This search asks which of 12 crystals of space group R-3m reaches a minimum direct gap of 1.848 eV, with a tolerance of 0.100 eV. The calculations use HSE06 in the unnamed plane-wave code and treat the candidates one by one.

Earlier calculations have already provided the mean nearest-neighbour distance for every candidate, as shown in the table below.

| candidate | mean nearest-neighbour distance (Å) |
|---|---|
| InAgS2 | 2.679 |
| AlAgO2 | 1.966 |
| YCuO2 | 1.935 |
| AlGaAu2O4 | 1.993 |
| Al4C3 | 1.960 |
| AlGaAg2O4 | 1.994 |
| NbCuN2 | 1.913 |
| LuSiO | 2.264 |
| Sn2Pb3Se5 | 3.047 |
| InCuO2 | 1.924 |
| Sn2Pb3S5 | 2.946 |
| AlGaCu2O4 | 1.881 |

To choose among the candidates, we rely on earlier results for crystals of space group R-3m. In those, a larger mean nearest-neighbour distance has mostly been accompanied by a smaller minimum direct gap.

A first calculation for AlAgO2 gives 4.188 eV.

The result is too high. Following our rule, we turn to Sn2Pb3S5, which has a larger mean nearest-neighbour distance of 2.946 Å, and obtain 0.318 eV.

Estimate by straight line: mean nearest-neighbour distance ≈ 2.559 Å. Next InAgS2 (2.679 Å): 1.035 eV.

From a linear estimate based on the last two results, the target lies at a mean nearest-neighbour distance of about 2.376 Å. Among those left, LuSiO is nearest (2.264 Å) and gives 1.659 eV.

Since the result is too low, the next candidate should have a smaller mean nearest-neighbour distance. AlGaAg2O4, at 1.994 Å, gives 3.860 eV.

This is where the search finishes, and it finishes without finding the crystal we wanted. From what we have learned so far, and following the rule behind the search, its mean nearest-neighbour distance ought to fall between 1.994 Å and 2.264 Å. None of the remaining candidates has a mean nearest-neighbour distance in that interval, so no further runs are needed. For reference, the best result came from LuSiO, at 1.659 eV.